At which pressure the lattice parameter a of SrTiSi2 (Pmc2_1) reaches 3.68 Å, within 0.01 Å, is determined below by a series of PBE calculations in CP2K. The available runs are restricted to the settings 0, 2, 4 and 8 GPa.

The first run, at 8 GPa, gives 3.64 Å. As the current value is too low and pressure usually shortens the lattice parameters, the search moves to 2 GPa. The result there is 3.68 Å. With this result the target of 3.68 Å is met within the tolerance, and the search ends.